The goal is to find the pressure at which the volume per atom of Se (P3_221) comes to 22.53 Å³, give or take 0.20 Å³. The tool for this is PBE+D3, run in GPAW. The calculations could be run only at 0, 2, 4 and 6 GPa.

The first run, at 0 GPa, gives 25.58 Å³. A known effect guides the next step: pressure lowers the volume per atom. The value so far is too high. So the search moves to 4 GPa. That run gives 22.43 Å³.

The value falls within the tolerance. With two runs, the search is complete. Between the runs, an interpolation puts exactly 22.53 Å³ at about 3.87 GPa.